The goal is the pressure at which NbCo2 (P6_3/mmc) has a mean nearest-neighbour distance of 2.466 Å, to within 0.003 Å. Each run uses PET-OMat-S in UPET 0.3.1. The available settings are 0, 5, 10 and 20 GPa. No others can be computed.

The first setting tried is 0 GPa. It yields 2.502 Å. So far the result is too high. We know that pressure usually brings the atoms closer together. That points to 10 GPa, which gives 2.467 Å. With 2.467 Å, the run at 10 GPa meets the target of 2.466 Å. In total, two runs were needed.